The task is to bring the volume per atom of Ti4Si7Ge (C2) to 13.87 Å³, within 0.02 Å³, by changing the strain along [010] under uniaxial stress. Each run is a PBEsol calculation in VASP 6.6.1. Only a fixed set of settings can be used. These are -3.6, -2.4, -1.2 and 0 %.

We start at -3.6 %. The result is 13.58 Å³. So far the result is too low. Because stretching a crystal usually gives it more volume, the next setting is -1.2 %. It gives 13.86 Å³. The value matches 13.87 Å³ within the tolerance, and no further run is needed.